### W4Te3S5 (Pm): finding the right pressure for a target lattice parameter c

Here's the question. At what pressure does the lattice parameter c of W4Te3S5 (Pm) reach 12.609 Å, within 0.020 Å? We answer it with PBE+D3(BJ) calculations in GPAW. We can't pick any setting we like. We can run at 0, 1, 2, 3 and 4 GPa, and only there.

At 0 GPa, the result is 12.878 Å. That's our starting point. Right now we are too high. Here is the physics: pressure usually shortens the lattice parameters. That points to 2 GPa. The result is 12.600 Å. Close enough to 12.609 Å. We can stop. Between the runs, an interpolation puts exactly 12.609 Å near 1.94 GPa.